Which of 11 crystals of the Cu3Au type has a Debye temperature of 240.51 K, within 10.00 K? To answer this, the candidates are calculated one at a time with r2SCAN in the unnamed plane-wave code. Below, the mean nearest-neighbour distance of each candidate is given. All values stem from earlier calculations.

| candidate | mean nearest-neighbour distance (Å) |
|---|---|
| AlNi3 | 2.49 |
| PdIr3 | 2.73 |
| Th3Sc | 3.51 |
| Sc3Tl | 3.20 |
| Rh3Ru | 2.68 |
| LiAl3 | 2.83 |
| Cu3Ag | 2.64 |
| Ac3La | 3.96 |
| LiCd3 | 3.05 |
| Ag3Pt | 2.86 |
| Al3Rh | 2.72 |

Among crystals of the Cu3Au type, the mean nearest-neighbour distance and the Debye temperature mostly move in opposite directions. So a larger mean nearest-neighbour distance points to a lower Debye temperature. This guides the next choice.

First, AlNi3 is calculated. The result is 544.28 K. This is too high. So the next candidate should have a larger mean nearest-neighbour distance. It is Sc3Tl, with a mean nearest-neighbour distance of 3.20 Å. It gives 246.74 K. The value is close enough to 240.51 K. This crystal is therefore the answer.